We look for a crystal among 12 crystals of the WC type with an elastic constant C44 of 62.9 GPa, to within 8.0 GPa. Each run covers one candidate, with PET-MAD-S 1.6 in UPET.

The formation energy of each candidate is known from earlier calculations:

```
candidate  formation energy (eV/atom)
TaP                            −1.010
VN                             −1.393
TiCu                            0.128
MoP                            −0.695
AuPt                            0.065
WN                             −0.186
LuMg                            0.059
NbP                            −1.115
TaN                            −1.343
NbN                            −1.367
WP                             −0.403
HfS                            −1.710
```

The choice is guided by earlier results for crystals of the WC type: there, a higher formation energy mostly means a lower elastic constant C44.

The first calculation, for WN, gives 91.5 GPa. Since the value is too high, we pick AuPt, whose formation energy is higher at 0.065 eV/atom. The result is 13.1 GPa. A linear estimate from the last two results places the target near a formation energy of −0.094 eV/atom. The closest remaining candidate is LuMg, at 0.059 eV/atom, which gives 17.9 GPa. With all three runs done, the search has not reached its target of 62.9 GPa. The formation energy sought should fall between −0.186 eV/atom and 0.059 eV/atom, as the results and the search rule indicate, but the untried candidates all lie outside that range. The closest value, 91.5 GPa, belongs to WN.